Using the unnamed code with HSE06, we calculate the band gap of 8 films with (100) faces one at a time, until one reaches 2.25 eV within 0.05 eV.

Below, each candidate is listed with its mean nearest-neighbour distance from earlier calculations.

| candidate | crystal structure | film | mean nearest-neighbour distance (Å) |
|---|---|---|---|
| Cu2SiS3(100) | Cmc2_1 | 5.4 Å | 2.159 |
| Mg2InCuS4(100) | I-42m | 11.2 Å | 2.393 |
| ZnP2(100) | Pna2_1 | 4.6 Å | 2.224 |
| BaAgSeF(100) | P4/nmm | 4.3 Å | 2.582 |
| CdAg2SiS4(100) | I-42m | 8.3 Å | 2.240 |
| Cu2GeSe2S(100) | Cmc2_1 | 11.5 Å | 2.294 |
| SrS3(100) | Aea2 | 13.5 Å | 2.297 |
| HfO2(100) | P2_1/c | 10.0 Å | 2.029 |

The choice is guided by earlier results for films with (100) faces: where the mean nearest-neighbour distance is larger, the band gap is mostly smaller.

For Cu2GeSe2S(100), the first candidate, the result is 1.50 eV. The value lies below the target. Next is ZnP2(100), whose mean nearest-neighbour distance of 2.224 Å is smaller, and it gives 2.27 eV. The search is therefore over: this crystal meets 2.25 eV.